Which of these 9 crystals of space group P6_3/mmc has a transverse speed of sound of 4.47 km/s, to within 0.10 km/s? We find out by calculating candidates one after another with PBEsol in the unnamed plane-wave code.

For reference, the known values of mean atomic mass are:

```
candidate,mean atomic mass (u)
Mn3Si,48.22
TiAlMo2C2,48.46
Hf2AsP,115.72
Pt2Sn3,149.26
Al3Co,34.97
WB2,68.49
CrB2,24.54
MoB2,39.19
SrPdP,75.00
```

The choice is guided by earlier results for crystals of space group P6_3/mmc, where a higher mean atomic mass usually came with a lower transverse speed of sound. For the first candidate, MoB2, the transverse speed of sound is 5.67 km/s. That is too high, so we move to a crystal with a higher mean atomic mass: WB2, at 68.49 u. It gives 4.30 km/s. That is too low, so we move to a crystal with a lower mean atomic mass: TiAlMo2C2, at 48.46 u. It gives 4.54 km/s. That matches the target of 4.47 km/s, and the search ends with this crystal.